Finding the pressure at which Rh (fcc) reaches a target lattice parameter a

Find the pressure at which Rh (fcc) has a lattice parameter a of 3.7748 Å, within 0.0030 Å. The runs use WC in Quantum ESPRESSO 7.5. We may compute the crystal at 0, 5, 10 and 15 GPa and at no other setting.

Run 1, at 0 GPa, gives 3.7935 Å. Because pressure usually shortens the lattice parameters, a result that is too high calls for 10 GPa next. It gives 3.7537 Å.

The last two runs, joined by a straight line, meet the target at about 4.7 GPa. At 5 GPa, the nearest setting, the result is 3.7728 Å. This matches 3.7748 Å within the tolerance, which ends the search.